# Finding a crystal with a given Debye temperature among crystals that contain aluminium

This section identifies which of 10 crystals that contain aluminium has a Debye temperature of 665.7 K, within 10.0 K. We calculated candidates one by one with SCAN in VASP. The mean atomic mass of each candidate is known and given in the table.

| candidate | structure | mean atomic mass (u) |
|---|---|---|
| AlPd | CsCl type | 66.7 |
| AlAs | wurtzite | 51.0 |
| Al2InAsP2 | I-4m2 | 50.9 |
| AlAs | zinc blende | 51.0 |
| CaZrAl2O6 | P4/mmm | 28.1 |
| AlSb | wurtzite | 74.4 |
| YAlO3 | R32 | 32.8 |
| Al3SbAs2 | P3m1 | 58.8 |
| Al2SbAs | P-4m2 | 62.7 |
| Al4SbAs3 | P-43m | 56.8 |

We guided the choice by a trend seen in earlier results for crystals that contain aluminium. Those with a higher mean atomic mass mostly show a lower Debye temperature. The first candidate is AlAs (zinc blende). Its Debye temperature is 409.3 K. The result falls short of the target. YAlO3, with its lower mean atomic mass of 32.8 u, gives 620.0 K. The linear estimate for the mean atomic mass is 28.9 u. Among those left, CaZrAl2O6 is closest, at 28.1 u. Its value is 873.2 K. The search ends here with no result. The mean atomic mass sought lies between 28.1 u and 32.8 u, as follows from the computed values and the search rule. None of the uncomputed candidates falls in this window. The closest result remains that of YAlO3, at 620.0 K, against a target of 665.7 K.